## Density among crystals that contain molybdenum

The aim is to identify, among 12 crystals that contain molybdenum, a crystal with a density within 0.200 g/cm³ of 9.946 g/cm³. The density is obtained with LDA in VASP 6.6.1 for a single candidate at a time. The candidates, together with their known mean atomic mass, are as follows:

| candidate | mean atomic mass (u) |
|---|---|
| WMoTe2Se2 (P3m1) | 115 |
| MoSn2 (P6_222) | 111 |
| Mn3AuIrMo3 (Pm) | 105 |
| Ba2Sr2RuMoO8 (Amm2) | 55 |
| AgMo3 (P2/m) | 99 |
| MoAs (NiAs type) | 85 |
| CuRuMo2 (Cmmm) | 89 |
| TaMoN (P4/nmm) | 97 |
| ZrMoC2 (R-3m) | 53 |
| AlMo3 (Pm-3n) | 79 |
| TiNbMo2 (F-43m) | 83 |
| TiMo7 (C2/m) | 90 |

Within crystals that contain molybdenum, earlier calculations show that a higher density mostly accompanies a higher mean atomic mass. Candidates are chosen with this in mind.

For TiNbMo2, the first candidate, the calculation yields 8.928 g/cm³.

As the result falls short of the target, the next candidate should have a higher mean atomic mass. TiMo7, with 90 u, gives 9.937 g/cm³.

The search thus ends with this crystal, whose value matches the target of 9.946 g/cm³ within the tolerance.